This section determines the biaxial strain in the (001) plane that brings the volume per atom of RuO2 (rutile) to 10.57 Å³ within 0.02 Å³. The calculations use GFN1-xTB in tblite 0.8.0. The setting must come from the list -3, -2, -1 and 0 %, as these are the only values at which a run is possible.

A first calculation at −3 % returns 10.15 Å³.

So far the value is too low. Given that stretching a crystal usually gives it more volume, the search turns to −1 %, where the calculation yields 10.42 Å³.

The last two runs, joined by a straight line, point to roughly +0.1 %. We choose 0 %, the nearest available setting, and find 10.56 Å³.

Here the result reaches the target of 10.57 Å³ within the tolerance, and the search ends.

The following table lists every run described above, in the order in which it was made.

| strain (%) | volume per atom (Å³) |
|---|---|
| −3 | 10.15 |
| −1 | 10.42 |
| 0 | 10.56 |